The target is a degree of spin polarisation near the Fermi level of 70.9 %, within 2.0 %. There are 9 crystals that contain aluminium to choose from. Candidates are calculated one by one, using LDA in SIESTA. The crystal structures were relaxed beforehand with r2SCAN.

Each candidate comes with a known mean atomic mass. The values are listed here.

| candidate | mean atomic mass (u) |
|---|---|
| Mn2AlCo4Ge (P4/mmm) | 55.65 |
| Mn5Al4Ga (P4/mmm) | 45.23 |
| Mn6AlNi (Pm-3) | 51.91 |
| Al2Ni2Cu3Pt3 (Pm) | 94.72 |
| TaAlCo2 (Heusler) | 81.45 |
| TiAlFe2 (Heusler) | 46.63 |
| Al2Ni2Cu3Ag3 (Pm) | 68.56 |
| Al2Co3Ni2Cu3 (Pm) | 53.88 |
| AlCoAg (half-Heusler) | 64.59 |

For crystals that contain aluminium, earlier results link two properties. When the mean atomic mass is higher, the degree of spin polarisation near the Fermi level is mostly lower. The search follows this trend.

The first candidate is Al2Ni2Cu3Pt3. Its degree of spin polarisation near the Fermi level comes out at 29.9 %.

That is too low. So the next crystal should have a lower mean atomic mass. The choice is AlCoAg, with a mean atomic mass of 64.59 u. It gives 72.0 %.

This is the crystal we were looking for.